Which of 12 crystals of space group P3m1 has a transverse speed of sound of 2.18 km/s, within 0.10 km/s? The transverse speed of sound is calculated for one candidate at a time, with PET-OMat-S in UPET 0.3.1.

Earlier calculations give the mean nearest-neighbour distance for every candidate, as shown in the table.

```
candidate    mean nearest-neighbour distance (Å)
Mg5HgS6                                    2.478
Zn4TeS3                                    2.389
TiTaNb2C2                                  2.178
TiInAs2                                    2.562
CoAgAu4Sn6                                 2.764
Mg5HgTe4Se2                                2.716
Ti2NbVCr2N6                                2.086
Ga5BP6                                     2.272
CrRuN2                                     1.896
Nb4V2C3N3                                  2.156
Mg2Zn4Te3S3                                2.462
InNiAgPd                                   2.677
```

Earlier results for crystals of space group P3m1 show that those with a larger mean nearest-neighbour distance mostly have a lower transverse speed of sound. This guides the choice of candidates.

The first candidate is Ti2NbVCr2N6, and its transverse speed of sound comes out as 4.42 km/s.

The result lies above the target. The next candidate therefore has a larger mean nearest-neighbour distance: InNiAgPd, at 2.677 Å, which gives 1.64 km/s.

A linear estimate from the last two results places the target near a mean nearest-neighbour distance of 2.562 Å. The closest remaining candidate is TiInAs2 (2.562 Å), which yields 1.28 km/s.

Against expectation, TiInAs2 gives a value further from the target, so the mean nearest-neighbour distance is only part of the picture. The search continues. To bring the value up, the search moves to a smaller mean nearest-neighbour distance. With 2.272 Å, Ga5BP6 is chosen, and it gives 3.64 km/s.

Next comes Mg2Zn4Te3S3, whose mean nearest-neighbour distance of 2.462 Å is closest to the linear estimate of 2.451 Å. Its result is 2.17 km/s.

At 2.17 km/s, Mg2Zn4Te3S3 is close enough to 2.18 km/s, so the search ends here after five runs.